We want the maximum zone-centre vibration frequency of InSb (zinc blende) to be 189 cm⁻¹, within 2 cm⁻¹. The question is which share of Sb replaced by As gives this. Calculations with MACE-MPA-0 in MACE 0.3.16 answer it. Only the following settings can be computed: 0, 25, 50, 75 and 100 %.

The first run is at 0 %. It gives 171 cm⁻¹.

Since the first run sits at the end of the range and gives a value that is too low, only one direction is open. We try 50 %. This gives 194 cm⁻¹.

The target lies between the results at 0 % and 50 %. So the next run is at 25 %, between the two. It gives 188 cm⁻¹.

The result lies within the tolerance. We are done after three runs.

If we interpolate between the runs, the value 189 cm⁻¹ lies at about 29.2 %.